# Density of GaAl3N4 (Pm) as a function of biaxial strain in the (001) plane

Goal: find the biaxial strain in the (001) plane at which the density of GaAl3N4 (Pm) equals 3.94 g/cm³ to within 0.01 g/cm³. Method: PBEsol calculations in VASP. Runs can be done at 0, +0.75, +1.5 and +2.25 %, and at no other setting.

The first setting tried is 0 %, which gives 4.01 g/cm³. At this point the result is too high. It is known that stretching a crystal usually lowers its density. Applying this, the next setting is +1.5 %, and the run gives 3.93 g/cm³.

This lies within the tolerance around the target, and the search is complete after two runs. If we interpolate between the runs, the setting for exactly 3.94 g/cm³ is about +1.313 %.